**Screening crystals that contain zinc by band gap**

Which of these 10 crystals that contain zinc has a band gap of 1.386 eV, within 0.100 eV? I calculate the band gap one candidate at a time, with LDA in FLEUR MaX-R8.1. All structures had been relaxed with PBEsol first. The mean atomic mass of each candidate is already known:

| candidate | structure | mean atomic mass (u) |
|---|---|---|
| Zn3AlInO6 | R3m | 39.4 |
| HfZn2GeO6 | R3 | 47.8 |
| ZnAlGe | P4mm | 55.0 |
| ZnAl4CdO8 | F-43m | 29.6 |
| ZnO | P4_2/mnm | 40.7 |
| YZnPt | I4mm | 116.5 |
| LuZnSn | half-Heusler | 119.7 |
| Zn3TeSe2 | I-4m2 | 80.3 |
| Mg2ZnPd | P4/mmm | 55.1 |
| Mg3ZnS4 | C2/m | 33.3 |

My choice follows earlier results for crystals that contain zinc, in which the band gap is mostly smaller where the mean atomic mass is higher. Mg2ZnPd comes first. It gives 0.000 eV. Below target. The next choice is ZnAl4CdO8, with a lower mean atomic mass of 29.6 u, giving 3.210 eV. The last two results, joined by a straight line, point to a mean atomic mass of about 44.1 u. I pick ZnO, at 40.7 u, and get 0.735 eV. A linear estimate gives a mean atomic mass of about 37.8 u. Among the remaining candidates, Zn3AlInO6 is closest with 39.4 u. It gives 1.331 eV. That matches 1.386 eV, so the search ends here.